At which biaxial strain in the (001) plane does the mean nearest-neighbour distance of Y3NbO7 (Cmcm) reach 2.0982 Å, within 0.0010 Å? To answer this, we ran r2SCAN calculations in the unnamed plane-wave code. Runs exist for 0, +0.8, +1.6 and +2.4 % and for no other settings.

The first run, at 0 %, gives 2.0856 Å. The value so far is too low. Since stretching a crystal usually moves its atoms apart, the next setting to try is +0.8 %, which gives 2.0920 Å. A straight line through the last two runs reaches the target at about +1.57 %. The nearest available setting is +1.6 %, which gives 2.0984 Å. That counts as a match for the target, and the search ends here after three runs.